On the choice of pressure that gives Si2Sn3C3 (Amm2) a desired density

Calculations with PET-OMAD-S in UPET 0.3.1 are used to determine the pressure at which Si2Sn3C3 (Amm2) attains a density of 5.812 g/cm³, to within 0.030 g/cm³. The search is confined to the settings 0, 3, 6 and 9 GPa, since these are the only ones at which a run can be made.

We begin at 0 GPa, where the calculation gives 5.291 g/cm³. It is known that pressure raises the density. With the current value too low, this fixes the side on which the search must continue, and the run with 6 GPa returned 5.655 g/cm³. Drawing a straight line through the last two points, one expects the target near 8.6 GPa. The run at 9 GPa, the nearest setting to this, yields 5.807 g/cm³. With this value inside the tolerance, the search comes to an end.